For VCrWO6 (P-42_1m), the biaxial strain in the (001) plane is varied until the density is 6.69 g/cm³ within 0.01 g/cm³. All runs use PBEsol in VASP 6.6.1. The settings open to calculation are -1.2, 0, +1.2 and +2.4 %, and no others.

The first run, at 0 %, gives 6.88 g/cm³.
So far the result is too high, and because stretching a crystal usually lowers its density, the search moves to +1.2 %: 6.79 g/cm³.
The last two runs, joined by a straight line, put the target at about +2.5 %. The run at +2.4 %, nearest available, gives 6.69 g/cm³.
The target is met at +2.4 % with 6.69 g/cm³, after three runs.